# On the pressure required for a prescribed longitudinal speed of sound of TiAl (P4/mmm)

This section determines the pressure at which the longitudinal speed of sound of TiAl (P4/mmm) equals 7.11 km/s to within 0.02 km/s, using PET-OMAD-S calculations in UPET 0.3.1. Calculations can be carried out only at 0, 2, 4, 6 and 8 GPa.

The search begins at 0 GPa, where the value is 6.95 km/s.

The search began at an extreme of the available settings. The value obtained there was too low, which leaves only settings on one side. Of these, 2 GPa is taken next and gives 7.11 km/s.

With this result inside the tolerance, the search ends.